### Locating the biaxial strain in the (0001) plane at which V4AlC3 (P6_3/mmc) attains a target density

This study identifies, by calculation, the biaxial strain in the (0001) plane required for the density of V4AlC3 (P6_3/mmc) to equal 5.280 g/cm³ within 0.020 g/cm³. All runs use PBE as implemented in VASP. The settings considered here are limited to 0, +1.5, +3 and +4.5 %.

A first run is performed at +4.5 % and gives 4.958 g/cm³. The result to date is too low. It is established that stretching a crystal usually lowers its density, so the search continues with +1.5 %, for which a value of 5.159 g/cm³ is obtained. From a linear estimate through the last two points, the target should lie at roughly -0.3 %. At 0 %, the closest available setting, we obtain 5.268 g/cm³. The target is reproduced within the tolerance, and the search terminates at this point.